### Searching crystals that contain oxygen for a wanted mean nearest-neighbour distance

Take 10 crystals that contain oxygen. We look for a mean nearest-neighbour distance of 2.211 Å, with a tolerance of 0.010 Å. We calculate one crystal after another with PET-OMat-S in UPET. Each candidate comes with a known mean atomic mass. The table shows these values.

\begin{tabular}{lr}
\hline
candidate & mean atomic mass (u) \\
\hline
Ge3SnO8 (Cmmm) & 38.7 \\
SrZnO2 (P4/mmm) & 46.2 \\
NdO (zinc blende) & 80.1 \\
K3AgSe2O8 (P-3m1) & 36.5 \\
GeO2 (rutile) & 34.9 \\
ScCd2AsO6 (P4/mmm) & 44.1 \\
CrPbO2 (P4/mmm) & 72.8 \\
BaEuZr2O6 (P4/mmm) & 56.8 \\
Li5PO (F-43m) & 11.7 \\
Ba2MgWO6 (Fm-3m) & 57.9 \\
\hline
\end{tabular}

Earlier results for crystals that contain oxygen show a trend. Those with a higher mean atomic mass mostly have a larger mean nearest-neighbour distance. We use this to guide the choice.

1. First up is GeO2, which gives 1.899 Å.
2. Too low. We move to NdO, whose mean atomic mass is higher at 80.1 u. That gives 2.403 Å.
3. The last two results define a straight line. That line reaches the target near a mean atomic mass of 62.9 u. So we take Ba2MgWO6, at 57.9 u, and get 2.172 Å.
4. The result is too low, so the next mean atomic mass should be higher. CrPbO2 has 72.8 u. It gives 2.212 Å.

This meets 2.211 Å within the tolerance. So the search has found its crystal.